Target: a band gap of 0.99 eV, within 0.10 eV, from a pool of 9 crystals that contain gallium. Each run covers one candidate, using SCAN in GPAW. Prior to these calculations, each structure was relaxed using r2SCAN. The candidates and their known mean atomic masses are as follows.

\begin{tabular}{lrr}
\hline
candidate & structure & mean atomic mass (u) \\
\hline
LiGa2Ag & P2/m & 63.56 \\
AlGaSbP & P3m1 & 62.36 \\
Ga4CoIr3 & Im-3m & 114.31 \\
Ga6AsP5 & C222 & 54.01 \\
AlGa2BN4 & Pm & 29.16 \\
AlGaBAs3 & P3m1 & 55.38 \\
GaN & rock salt & 41.87 \\
LiGa2Ge & Heusler & 54.75 \\
Sc3GaO6 & R3 & 30.06 \\
\hline
\end{tabular}

The choice is guided by earlier results for crystals that contain gallium: where the mean atomic mass is higher, the band gap is mostly smaller.

For LiGa2Ge, the first candidate, the result is 0.00 eV. With the result too low, we turn to GaN, which has a lower mean atomic mass (41.87 u). Result: 0.97 eV. With this result, the crystal that was looked for is found after two runs.